To find the pressure at which the volume per atom of Ag6AsPO8 (P23) is 12.2 Å³, within 0.1 Å³, I ran a series of calculations with PBEsol in Quantum ESPRESSO 7.5. The settings open to us are 0, 4, 8, 12 and 16 GPa, and no other values can be run.

I started at 0 GPa and got 13.8 Å³. Since the value was too high and pressure lowers the volume per atom, the sensible next step was 8 GPa. It gave 12.9 Å³. A linear estimate from the last two runs gives roughly 14.2 GPa, and since 16 GPa is the nearest available setting, I ran that and obtained 12.2 Å³. Since this lies within the tolerance, the search was complete after three runs.